Choosing among films with (110) faces by ionisation energy

This example searches among 12 films with (110) faces. The goal is an ionisation energy of 5.448 eV, within 0.090 eV. Each run calculates one candidate with LDA in VASP 6.6.1. Structure relaxation was done earlier, with PBE. From earlier calculations, each candidate has a known band gap. The table gives them.

```
candidate,crystal structure,film,band gap (eV)
GeO2(110),rutile,12.7 Å,1.26
CdPdO2(110),Pmna,3.5 Å,0.56
GeSe2(110),I-42d,12.8 Å,1.37
InHO2(110),Pmn2_1,13.6 Å,1.28
Pb2SeS(110),P4/mmm,12.2 Å,1.04
GeSnH(110),–,"9 Å, H-capped, H at the surface",0.47
GaP(110),zinc blende,5.8 Å,0.41
InAs(110),zinc blende,8.7 Å,0.69
SnS(110),Pnma,3.8 Å,0.93
CdBiS2Br(110),C2/m,7.8 Å,1.87
BP(110),–,"11 Å, P at the surface",0.16
HfSiO4(110),F-43m,8.8 Å,0.70
```

To choose, we look at earlier results for films with (110) faces. There, a higher ionisation energy mostly goes with a larger band gap.

We start with CdBiS2Br(110). The result is 6.393 eV. The value is above the target. The next candidate should have a smaller band gap. We take GeSe2(110), whose band gap is 1.37 eV. The result is 6.298 eV. The value exceeds the target. Next is SnS(110), with a smaller band gap, namely 0.93 eV. The calculation gives 5.479 eV. The search ends here, since this crystal is the one we looked for.